## Search for a specified density in crystals of space group P-4m2

The aim is to find, among 12 crystals of space group P-4m2, one whose density equals 6.40 g/cm³ within 0.09 g/cm³. Candidates are calculated one at a time with WC, using SIESTA 5.4.2. The table below gives the known mean atomic mass for every candidate.

| candidate | mean atomic mass (u) |
|---|---|
| B2SbAs | 54.58 |
| In4Sb3P | 106.94 |
| MgZnO2 | 30.42 |
| Ni2AsBr | 68.05 |
| GaInSb2 | 107.02 |
| SiGeSn2C4 | 48.27 |
| GaInAs2 | 83.60 |
| CdHg3Te4 | 153.07 |
| CuAgI2 | 106.30 |
| SiSn3 | 96.05 |
| In2BiAs | 128.39 |
| Li2FeCoP2 | 31.77 |

Earlier results for crystals of space group P-4m2 show that those with a higher mean atomic mass mostly have a higher density. This guides the choice of candidates.

As the first candidate, GaInSb2 has a density of 5.53 g/cm³. To raise the result, we select CdHg3Te4, with a higher mean atomic mass of 153.07 u. Its value is 7.31 g/cm³. The linear estimate from the last two results places the target near a mean atomic mass of 129.53 u. The closest remaining candidate is In2BiAs, at 128.39 u, which yields 6.38 g/cm³. This matches the target of 6.40 g/cm³, so the search ends with this crystal.